The effective hole mass of crystals that contain sulfur: looking for a match

Among 12 crystals that contain sulfur, the search is for a crystal with an effective hole mass of 1.700 mₑ, allowing 0.050 mₑ. Each candidate's effective hole mass is computed in turn with PBEsol in SIESTA 5.4.2.

The table below lists the candidates together with their band gap, as obtained in earlier calculations.

| candidate | structure | band gap (eV) |
|---|---|---|
| Mg2PbS3 | P-3m1 | 1.28 |
| Zn3Cd3Se2S4 | P3m1 | 1.28 |
| YCuSO | P-6m2 | 1.45 |
| Zn4Hg2Te4SeS | C2 | 0.33 |
| ScAgS2 | P3m1 | 1.33 |
| Sr4SeS3 | Pm-3m | 2.36 |
| MgPb2SeS2 | P-3m1 | 0.38 |
| MgCd5SeS5 | P3m1 | 1.11 |
| Al2TeS2 | I4_1md | 2.49 |
| HfPbSO2 | P4/mmm | 1.32 |
| Mg3Zn3Se2S4 | P3m1 | 1.85 |
| Li6ZnS4 | P6_3mc | 2.93 |

Earlier results for crystals that contain sulfur show that those with a larger band gap mostly also have a larger effective hole mass, and this guides the choice among the candidates.

Calculated first, Zn3Cd3Se2S4 has an effective hole mass of 0.332 mₑ. With the value below the target, Al2TeS2 is chosen for its larger band gap of 2.49 eV. Its result is 1.704 mₑ. That matches the target of 1.700 mₑ, so this crystal is the one being looked for.